The question here is at which biaxial strain in the (001) plane the mean nearest-neighbour distance of NbPO5 (P4/nmm) reaches 1.6019 Å, within 0.0006 Å. We answer it with PET-OMat-S calculations in UPET. You can choose from -3, -2, -1 and 0 %. Other settings cannot be run.

Running at -1 % first, we obtain 1.6064 Å. The current result is too high. It is known that stretching a crystal usually moves its atoms apart, so the search continues with -3 %. This gives 1.5986 Å. Going by a straight line through the two latest results, the target should be at roughly -2.2 %. So we take -2 %, the nearest available, and obtain 1.6023 Å. Since the value is within the tolerance, the workflow stops at this point.